At what biaxial strain in the (010) plane does the mean nearest-neighbour distance of Ag2PdO2 (Immm) reach 2.117 Å, to within 0.001 Å? Calculations with PBEsol in VASP answer the question. Any answer has to come from a short list, since runs are available at -2, -1, 0, +1 and +2 % and nowhere in between.

At 0 %, the starting point, the result is 2.121 Å. That is too high, and a single run does not show which way to go, so a second is made at +2 %. It gives 2.113 Å.

A straight line through the last two runs reaches the target at about +1.0 %. The nearest available setting is +1 %, which gives 2.117 Å. This falls within the tolerance of the target, and the search ends after three runs.